I go through 10 point defects in crystals that contain zinc one by one, calculating the maximum gap near the Fermi level with r2SCAN+SOC in the unnamed plane-wave code, until one is within 0.09 eV of 2.26 eV.

For each candidate the distance to the site's neighbours is already known from earlier calculations, as follows.

| candidate | crystal structure | defect | mean distance to neighbours (Å) |
|---|---|---|---|
| ZnO | wurtzite | Se-doped, cell of 36 atoms | 2.254 |
| ZnGeAs2 | I-42d | Te-doped, cell of 32 atoms | 2.679 |
| Zn2GeSnN4 | Pc | Ga-doped, cell of 32 atoms | 1.935 |
| Cu2ZnSnS4 | I-4 | Ga-doped, cell of 40 atoms | 2.311 |
| Zn2Si2As3P | C2 | Ge-doped, cell of 32 atoms | 2.396 |
| ZnS | zinc blende | N-doped, cell of 32 atoms | 1.953 |
| Cu2ZnSnSe4 | I-42m | Ga-doped, cell of 40 atoms | 2.447 |
| ZnTe | zinc blende | 12.5% Cd | 2.777 |
| ZnGeO3 | R3c | Si-doped, cell of 40 atoms | 1.828 |
| ZnGeP2 | I-42d | Ga-doped, cell of 40 atoms | 2.370 |

I go by a trend from earlier results for point defects in crystals that contain zinc: the ones with a larger distance to the site's neighbours mostly have a smaller maximum gap near the Fermi level.

I start with Si-doped ZnGeO3: 2.63 eV.

Since the value is too high, I pick N-doped ZnS, whose distance to the site's neighbours is larger at 1.953 Å. Result: 2.56 eV.

A straight line through the last two results puts the target at a distance to the site's neighbours of about 2.489 Å. Of the candidates left, Ga-doped Cu2ZnSnSe4 is nearest (2.447 Å), and it gives 0.34 eV.

Too low, so next a crystal with a smaller distance to the site's neighbours: Se-doped ZnO, at 2.254 Å. It gives 0.96 eV.

No match found. I made four runs in total. The data so far and the search rule suggest the crystal should have a distance to the site's neighbours from 1.953 Å to 2.254 Å, but every candidate left untried falls outside that range. The closest was N-doped ZnS (2.56 eV).